For W2MoSe2S4 (single layer), we look for the biaxial strain in its plane at which the film height equals 3.285 Å to within 0.005 Å. Each run uses PBEsol in VASP 6.6.1. The setting can take the values 0, +1, +2 and +4 %, and runs at intermediate settings are not possible.

The search begins at 0 %, which gives 3.299 Å. Run one was made at the edge of the available settings. Its value was too high, which leaves settings on one side only. Setting +1 % comes next and gives 3.276 Å. Neither 0 % nor +1 % meets the tolerance, although the target of 3.285 Å lies between their results and the two settings are neighbours. The closest result is 3.276 Å, from +1 %. Drawing a straight line between both results gives about +0.6 % for the target.